Finding the pressure at which Ru (hcp) reaches the wanted lattice parameter a

For Ru (hcp), the aim is to find the pressure at which the lattice parameter a becomes 2.6859 Å, within 0.0008 Å. This was done with PBEsol, using Quantum ESPRESSO. Keep in mind that we can run it at 0, 2, 4 and 6 GPa, and at no other setting.

The first run was at 0 GPa, with a result of 2.6911 Å. Up to now the value is too high. It is known that pressure usually shortens the lattice parameters. Following that, the search moves on to 4 GPa, where the result is 2.6807 Å. The linear estimate from the two latest runs is about 2.0 GPa. At 2 GPa, the nearest setting available, the result was 2.6858 Å. That meets the target within the tolerance, so there was no need to go further. In all, the search used three runs.